The search looks among 8 crystals of space group Amm2 for one with a volume per atom of 12.94 Å³, within 0.60 Å³. Candidates are calculated one by one with vdW-DF-cx in SIESTA 5.4.2. For each candidate, the mean atomic mass is known in advance:

| candidate | mean atomic mass (u) |
|---|---|
| AlGaB2N4 | 21.8 |
| Li4PC2N3 | 12.5 |
| WMoSe6 | 94.2 |
| TaSbS5 | 66.1 |
| BaSrRu2O6 | 52.3 |
| Cs2Y2Hg2SeS5 | 90.3 |
| Ni3Cu3Sn2 | 75.5 |
| Ni3Au3Sn2 | 125.6 |

Earlier results for crystals of space group Amm2 show that those with a higher mean atomic mass mostly have a larger volume per atom. This trend guided the choice of candidates. First, WMoSe6 is calculated: 23.94 Å³. The target lies below this value, so BaSrRu2O6, at a lower mean atomic mass of 52.3 u, is calculated next: 12.63 Å³. This is the crystal that was looked for, and the search ends.